The question is which biaxial strain in the (110) plane brings the density of SiGe (zinc blende) to 3.772 g/cm³, within 0.010 g/cm³. Calculations with SCAN in VASP 6.6.1 answer it. The set of possible settings is limited to 0, +1.2, +2.4 and +3.6 %.

The first run, at 0 %, gives 3.921 g/cm³. So far the result is too high. Since stretching a crystal usually lowers its density, the next setting is +1.2 %. It gave 3.847 g/cm³.

Fitting a straight line to the last two points puts the target at about +2.4 %. The run at +2.4 %, the nearest option, gives 3.773 g/cm³. The target is met at +2.4 %, with 3.773 g/cm³. In total, three runs were needed.